## Searching over biaxial strain in the (001) plane for a target mean nearest-neighbour distance in TiSi2O6 (C222)

I looked for the biaxial strain in the (001) plane at which TiSi2O6 (C222) has a mean nearest-neighbour distance of 1.653 Å, allowing 0.001 Å either way, and used PBEsol in CP2K 2026.2 for every run. The available settings are -2, -1, 0, +1 and +2 %. No runs are possible between or beyond these values.

The first run, at 0 %, gave 1.648 Å.

The value so far is too low. Since stretching a crystal usually moves its atoms apart, I moved to +2 %, which gave 1.653 Å. Since this lies within the tolerance, no further runs were needed. The search took two runs in total.